### Finding a crystal with a set density among crystals that contain carbon

Which of 9 crystals that contain carbon has a density of 6.4 g/cm³, within 0.3 g/cm³? The density is calculated with r2SCAN in GPAW 26.7.0, one candidate at a time.

The mean atomic mass of each candidate is already known:

| candidate | structure | mean atomic mass (u) |
|---|---|---|
| Ta4SnPbC4 | P3m1 | 109.78 |
| Si5SnC6 | Cm | 27.60 |
| Si5C | P-6m2 | 25.41 |
| NbWSiC | R3m | 79.21 |
| Hf2TaNbC4 | C2/m | 84.86 |
| Al2PbC2 | P-3m1 | 57.04 |
| Si7C | Pm | 26.08 |
| TiNbCN | R3m | 41.70 |
| TiTa2NbC4 | P2/m | 68.84 |

In earlier results for crystals that contain carbon, mean atomic masses and densities mostly rise together: a higher mean atomic mass, a higher density. The selection follows this trend. The calculation for Si5SnC6, the first candidate, yields 4.1 g/cm³. The value falls short of the target, so the next candidate has a higher mean atomic mass. TiNbCN, at 41.70 u, gives 6.6 g/cm³. This is the crystal that was looked for. Total: two runs.